The question is this. At what biaxial strain in the (0001) plane does the band gap of Ga3InSeS3 (P3m1) reach 0.804 eV, within 0.030 eV? We answer it with PBE+D3(BJ) calculations in GPAW. Only a fixed set of settings is allowed: -0.8, 0, +0.8 and +1.6 %.

At 0 %, the starting point, the value is 1.116 eV. That is too high. A second point is needed to see the trend. At +0.8 % the value is 0.957 eV. From the last two runs, a linear estimate gives roughly +1.57 %. The closest setting we can use is +1.6 %. There the value is 0.789 eV. This meets the target of 0.804 eV. We stop here.

The runs above are summarised in the table that follows, in the order in which they were made.

```
strain (%),band gap (eV)
0,1.116
0.8,0.957
1.6,0.789
```